Crystals that contain magnesium: screening by Debye temperature

Among 16 crystals that contain magnesium, one with a Debye temperature of 453 K within 20 K is sought. SevenNet-0 calculations in SevenNet 0.13.0 treat one candidate at a time. Earlier calculations provide the volume per atom for all candidates, as shown here.

| candidate | structure | volume per atom (Å³) |
|---|---|---|
| Mg3As2 | P-3m1 | 21.7 |
| Mg5HgSe2S4 | P3m1 | 25.0 |
| Mg3Zn2O5 | C2/m | 9.9 |
| Li2MgPbP2O8 | P-3 | 11.2 |
| Mg7HgTe8 | Pm | 34.8 |
| Mg3HgO4 | P2/m | 11.1 |
| MgFeCo2 | Heusler | 12.4 |
| MgWO4 | Cmcm | 14.0 |
| MgAl2Ga2CdO8 | Imm2 | 10.8 |
| Mg2Sb | antifluorite | 27.2 |
| Cs3Mg3Br5Cl4 | P-1 | 31.5 |
| Mg3Cd5O8 | Pm | 15.1 |
| MgSiN2 | I-42d | 10.8 |
| MgCd4HgS6 | Cm | 25.9 |
| Mg4Zn3O7 | R-3m | 9.9 |
| Mg2V2O7 | C2/m | 12.6 |

Within crystals that contain magnesium, earlier data link a larger volume per atom with a lower Debye temperature in most cases. This guides the choice, and the rule is not applied beyond crystals that contain magnesium. The search begins with MgFeCo2, whose Debye temperature comes out at 397 K. This is too low, so a crystal with a smaller volume per atom is next: Mg3Zn2O5, with 9.9 Å³. It gives 620 K. By linear estimate from the last two results, the target lies near a volume per atom of 11.8 Å³. The closest remaining candidate, Li2MgPbP2O8 at 11.2 Å³, gives 451 K. This crystal is the one sought, and the search ends after three runs.